We look for the biaxial strain in the (0001) plane that brings the maximum zone-centre phonon frequency without LO shift of MgSnN2 (P3m1) to 662.3 cm⁻¹ within 2.0 cm⁻¹, using WC in SIESTA. Only -3, -2, -1 and 0 % are available as settings for the runs.

We begin with 0 %. The result is 642.8 cm⁻¹. The run at the extreme setting returns a value below the target. This leaves settings on one side only, and the next candidate there is −1 %. It yields 652.5 cm⁻¹. The last two runs, joined by a straight line, reach the target near −2.0 %. The run at −2 %, the nearest setting, returns 661.4 cm⁻¹. With this run the target 662.3 cm⁻¹ is met within the tolerance. The search is complete after three runs.